We sought, among 8 crystals of space group P4/mbm that contain fluorine, one with a formation energy of -3.366 eV/atom, within 0.050 eV/atom. The formation energy was calculated for one candidate at a time, using PBEsol in VASP.

Earlier calculations provide the volume per atom for every candidate, as given below.

| candidate | volume per atom (Å³) |
|---|---|
| Cs2ClF | 30.88 |
| Tl3SiF7 | 16.33 |
| Cs2BrF | 34.13 |
| RbAlF4 | 13.76 |
| Tl3GeF7 | 16.96 |
| KAlF4 | 13.11 |
| Cs4IClF2 | 35.47 |
| Cs2IF | 39.37 |

Guided by earlier results for crystals of space group P4/mbm that contain fluorine, candidates were chosen on the basis that a larger volume per atom mostly goes with a higher formation energy among them. We began with Cs2BrF, whose formation energy comes out as -2.228 eV/atom. Next, KAlF4 was chosen for its smaller volume per atom of 13.11 Å³, since the previous value was too high. It yields -3.379 eV/atom. Accordingly, this is the crystal being sought, found after two runs.